# Finding the pressure that gives GeSiC2 (R3m) a target lattice parameter c

The question is which pressure brings the lattice parameter c of GeSiC2 (R3m) to 16.073 Å within 0.030 Å. I calculate this with PET-OMAD-S+D3(BJ) in UPET 0.3.1. Runs were possible only at 0, 1.5, 3 and 4.5 GPa, so the answer is limited to these settings.

The first run, at 0 GPa, gives 20.743 Å. So far the result is too high, and pressure usually shortens the lattice parameters. I therefore tried 3 GPa next and got 16.145 Å.

The last step went the right way but not far enough, so I go on to 4.5 GPa. It gives 16.081 Å. With this, the search is done. The result is within the tolerance, and it took three runs.

All runs mentioned so far are summarized below, in the order they were done.

| pressure (GPa) | c (Å) |
|---|---|
| 0 | 20.743 |
| 3 | 16.145 |
| 4.5 | 16.081 |